### Adjustment of share of Sn replaced by Si to obtain a given shear modulus in SnO2 (rutile)

The search described here concerns the share of Sn replaced by Si at which the shear modulus of SnO2 (rutile) attains 57.1 GPa, allowing a deviation of 7.0 GPa. It relies on calculations with PET-OMAD-S, run in UPET. For this purpose, computations are limited to the values 0, 25, 50, 75 and 100 %.

The first run, at 75 %, gives 148.2 GPa. As the value is too high and the direction of change is not yet known, a second run at 100 % is performed, with a result of 203.8 GPa. The last two runs, joined by a straight line, indicate the target at roughly 34 %. The closest setting that can be used is 25 %, where the result is 91.6 GPa. According to a linear estimate from the last two runs, the target lies at about 2 %. The calculation is carried out at 0 %, the nearest available setting, and produces 61.7 GPa. With this result the target of 57.1 GPa is met within the tolerance, and the search is complete.